### Reaching a target band gap for Si (diamond) by adjusting the thickness of a hydrogen-capped film with (111) faces

Which thickness of a hydrogen-capped film with (111) faces gives Si (diamond) a band gap of 1.444 eV? We accept any result within 0.020 eV. To find out, we run HSE06@PBE calculations in GPAW 26.7.0. The crystal structures were relaxed before these calculations. This was done with another method, PBE. Only the following settings can be chosen for a run: 9.5, 12.6, 15.8 and 18.9 Å.

Let us start with 12.6 Å. The result is 1.597 eV.

This value is too high. One run does not tell us which way to go. So we make a second run at 9.5 Å, which gives 1.752 eV.

That step took us away from the target. We turn around and try 18.9 Å. We get 1.437 eV.

This is within the tolerance. So the search stops here.

Every run we made so far appears in the table below. The runs are listed from first to last.

| thickness (Å) | band gap (eV) |
|---|---|
| 12.6 | 1.597 |
| 9.5 | 1.752 |
| 18.9 | 1.437 |